**Search among crystals that contain zirconium for a target volume per atom**

Among 9 crystals that contain zirconium, a crystal with a volume per atom of 12.840 Å³ (tolerance 0.300 Å³) is sought. Each candidate is calculated separately with r2SCAN in the unnamed plane-wave code.

Candidates and their known mean atomic mass:

| candidate | structure | mean atomic mass (u) |
|---|---|---|
| CsLaZrHfO6 | Cm | 63.75 |
| Zr2RuSi | P6_3/mmc | 77.90 |
| Zr2HfTiN4 | Cm | 58.10 |
| ZrTaWMoSi8 | P2 | 64.72 |
| ZrHfN2 | P4/nmm | 74.43 |
| ZrTi3Ni4Ge4 | P-43m | 63.34 |
| ZrSiGe | F222 | 63.98 |
| ZrAs | NiAs type | 83.07 |
| ZrTi2VN4 | P4/mmm | 36.74 |

The choice is guided by earlier results for crystals that contain zirconium: in these, the volume per atom is mostly larger where the mean atomic mass is higher.

Starting with ZrAs, the calculation yields a volume per atom of 20.954 Å³. The value is too high. Zr2HfTiN4, with its lower mean atomic mass of 58.10 u, is calculated next and yields 11.368 Å³. A straight line through the last two results puts the target at a mean atomic mass of about 61.93 u. Of the remaining candidates, ZrTi3Ni4Ge4 (63.34 u) comes nearest. It gives 15.304 Å³. The search ends here without a candidate. According to the rule that guided it and the values computed so far, the wanted crystal would have a mean atomic mass from 58.10 u to 63.34 u, and none of the candidates not yet computed lies in that interval. Of the crystals computed, Zr2HfTiN4 came closest, at 11.368 Å³.